### Which of the crystals of space group Pm has the wanted mean nearest-neighbour distance

The aim is to find, among 12 crystals of space group Pm, a crystal whose mean nearest-neighbour distance is 1.95 Å, to within 0.03 Å. Candidates are calculated one after the other using PBEsol in Quantum ESPRESSO 7.5.

The table below gives the known mean atomic mass for each candidate.

\begin{tabular}{lr}
\hline
candidate & mean atomic mass (u) \\
\hline
Hf2Ni2Si3Ge & 78.9 \\
Hf2VPtSi4 & 89.4 \\
AlIn5As5P & 83.9 \\
ScInN2 & 46.9 \\
Mg2ZnCdO4 & 36.3 \\
Ta2NbVO8 & 52.8 \\
Cd2HgTe3 & 134.7 \\
FeCo2Pd5 & 88.2 \\
Ti4IrW3Si8 & 72.5 \\
Sr6Ca5La3 & 81.6 \\
ZrSi4GeN8 & 27.7 \\
Mg4TeSe2S & 51.9 \\
\hline
\end{tabular}

Earlier results for crystals of space group Pm show that those with a higher mean atomic mass mostly have a larger mean nearest-neighbour distance, which helps guide the choice.

1. The first crystal calculated is Cd2HgTe3. Its mean nearest-neighbour distance is 2.82 Å.
2. To bring the value down, a crystal with a lower mean atomic mass is needed. FeCo2Pd5, with a mean atomic mass of 88.2 u, gives 2.56 Å.
3. That is above the target. Next comes Ta2NbVO8, with a lower mean atomic mass of 52.8 u, and it gives 1.96 Å.

This is the crystal that was being looked for, so the search ends here.